This section follows a search among 13 crystals that contain nitrogen for a maximum zone-centre phonon frequency without LO shift of 630.2 cm⁻¹, within 7.0 cm⁻¹, in which the candidates are calculated one at a time with PET-MAD-S 1.6 in UPET 0.3.1.

The mean atomic mass is already known for every candidate and is listed in the table below.

| candidate | structure | mean atomic mass (u) |
|---|---|---|
| Ti3InN4 | Pm-3m | 39.3 |
| Al3Ga4As4N3 | R3m | 50.1 |
| TiTlCuN2 | P-4m2 | 68.8 |
| Zr3WMo2N6 | P3m1 | 61.1 |
| Sc5AlN6 | P2/m | 28.0 |
| Sc2AlInN4 | R3m | 36.0 |
| HfNb4N5 | Immm | 62.0 |
| HfMo2N3 | Cm | 68.7 |
| GaN | rock salt | 41.9 |
| ZrNbN2 | P3m1 | 53.0 |
| Al2Ga2PN3 | Pm | 33.3 |
| ZrNbSi2N4 | Cmmm | 37.0 |
| Zr5HfN6 | Cm | 59.9 |

Earlier results for crystals that contain nitrogen show that those with a higher mean atomic mass mostly have a lower maximum zone-centre phonon frequency without LO shift. This guides the choice among the candidates. The search starts with GaN, and the result is 266.8 cm⁻¹. Being too low, this points towards a lower mean atomic mass. The candidate Sc5AlN6, with a mean atomic mass of 28.0 u, gives 705.3 cm⁻¹. A linear estimate through the last two points gives a mean atomic mass of about 30.4 u for the target. The remaining candidate closest to this is Al2Ga2PN3, with 33.3 u, and the calculation gives 662.9 cm⁻¹. Taking the last two results as lying on a straight line, one expects the target near a mean atomic mass of 37.4 u. We therefore calculate ZrNbSi2N4, whose mean atomic mass of 37.0 u is the closest left, and obtain 629.1 cm⁻¹. This meets the target 630.2 cm⁻¹ within the tolerance, and the search among the crystals concludes after four runs.